Choosing the pressure that gives Hf3Si3N8 (Imm2) its target volume per atom

The volume per atom of Hf3Si3N8 (Imm2) is to be brought to 10.445 Å³, within 0.040 Å³, by choosing the pressure. Each run is a PET-OMAD-S+D3(BJ) calculation in UPET 0.3.1. We may carry out runs at 0, 4, 8 and 16 GPa and at no intermediate or additional settings.

The first run, at 0 GPa, gives 10.835 Å³. So far the result is too high, and pressure lowers the volume per atom. This points to 4 GPa, where we obtain 10.639 Å³. A straight line through the last two runs reaches the target at about 8.0 GPa. The nearest available setting is 8 GPa, which gives 10.463 Å³. This is within the tolerance of the target, so the search ends here.